**Selecting one of the crystals of three elements by its effective electron mass**

The task: find, among 14 crystals of three elements, one with an effective electron mass of 0.42 mₑ, to within 0.03 mₑ. Each candidate is calculated separately with PBEsol+D3(BJ) in SIESTA 5.4.2. These calculations start from structures relaxed with PBEsol. Each candidate's band gap has been calculated before. The values are listed below.

```
candidate         band gap (eV)
Si2GeO6 (C222)             4.28
GaB2Sb3 (Cc)               0.43
Si2As2O (Cmc2_1)           1.06
Zn4HgS5 (R3m)              1.05
GaCuTe2 (I-42d)            0.47
Cd4HgS5 (P3m1)             0.73
ZnCd3Se4 (Cm)              0.77
NaBiS2 (Cmmm)              0.94
La4S3O3 (P2/m)             1.08
SiCO4 (P2)                 6.47
Li3Ag2F5 (Immm)            0.84
AlB2N3 (I-4m2)             3.02
MgAl2C2 (P-3m1)            1.63
GaAgTe2 (I-42d)            0.38
```

Earlier results for crystals of three elements give a useful rule. A larger band gap mostly comes with a larger effective electron mass. So the band gap guides the choice.

We start with NaBiS2. The result is 0.13 mₑ.

Below the target. Next candidate: AlB2N3, with a larger band gap of 3.02 eV. Result: 0.43 mₑ.

That matches the target. The search stops here.